Mean nearest-neighbour distance of NiSi (Pnma) as a function of thickness of a film with (001) faces

At which thickness of a film with (001) faces does the mean nearest-neighbour distance of NiSi (Pnma) reach 2.2606 Å, within 0.0010 Å? Calculations with PET-OMat-S in UPET are used to find out. Runs can be done only at 5.5, 8.3, 11 and 13.8 Å, and at no other settings.

First up is 13.8 Å, giving 2.2840 Å. Run one used an extreme setting, and its value was too high. That leaves settings on one side only, and 8.3 Å comes next, giving 2.2784 Å. Since the last step helped but fell short, we continue to 5.5 Å. The result is 2.2613 Å. So the answer is 5.5 Å, with a result of 2.2613 Å. It took three runs to get there.